## Which of the crystals that contain phosphorus has the net spin moment per atom we want

So we have 8 crystals that contain phosphorus to pick from. Target net spin moment per atom: 0.44 μB, tolerance 0.10 μB. Calculations are PBE+U in VASP 6.6.1, one crystal at a time.

We already know the volume per atom of each candidate from earlier calculations. Here they are.

| candidate | structure | volume per atom (Å³) |
|---|---|---|
| Eu5Bi2P2 | Cmce | 32.03 |
| GdCo4P12 | Im-3 | 13.97 |
| Mn3PO7 | R3m | 12.29 |
| BaMnP2O8 | P-3m1 | 14.23 |
| Gd2NiAsP | P6_3/mmc | 20.79 |
| Ni3P2O8 | P2_1/c | 11.01 |
| Eu3GaP3 | Cmce | 26.13 |
| Eu3Ag8Pd12P6 | Fm-3m | 17.73 |

We look at earlier results for crystals that contain phosphorus. Those with a larger volume per atom mostly show a larger net spin moment per atom. So we choose with that in mind.

Let's begin with Ni3P2O8. We get 0.00 μB. Too low. So next we want a larger volume per atom. That's GdCo4P12, at 13.97 Å³. It gives 0.47 μB. This crystal fits. The search ends here.